We look for the biaxial strain in the (001) plane that brings the density of Ge2BiSbTe5 (Cm) to 6.64 g/cm³, with a tolerance of 0.02 g/cm³. Each run uses PBEsol in GPAW. For this task, you pick your runs from -0.8, 0, +0.8 and +1.6 % and from nothing else.

A first calculation at 0 % gives 6.75 g/cm³. The current value is too high. From physics we know that stretching a crystal usually lowers its density, so +1.6 % is the sensible next choice. It yields 6.59 g/cm³.

A straight line through the two latest points meets the target at roughly +1.10 %. At +0.8 %, the nearest setting, the result is 6.67 g/cm³. The target of 6.64 g/cm³ lies between the results for +0.8 % and +1.6 %, which are neighbours among the available settings. Neither result falls within the tolerance, so the search ends without a match. The closest is +0.8 % with 6.67 g/cm³, and linear interpolation puts the target at about +1.10 %.